In this exercise I search 8 crystals of space group P-1 that contain nitrogen for a density of 4.9 g/cm³, within 0.1 g/cm³, calculating one candidate at a time with PBE in VASP. The following table gives the known mean atomic mass of every candidate.

```
candidate  mean atomic mass (u)
AlN                        20.5
MgZr2N                     55.2
VAl4N5                     22.9
Sr4GeN4                    53.2
YGaC2N2                    35.1
YAuC2N2                    56.3
Sr4SnN4                    58.4
YPtC2N2                    56.0
```

In earlier results for crystals of space group P-1 that contain nitrogen, the mean atomic mass and the density mostly rise together: a higher mean atomic mass usually means a higher density. I let this guide the search. My first calculation is for AlN, which gives 1.9 g/cm³. Since the value is too low, I move to Sr4SnN4, whose mean atomic mass is higher at 58.4 u. The result is 4.9 g/cm³. I have found my crystal. Sr4SnN4 comes to 4.9 g/cm³, after two runs in total.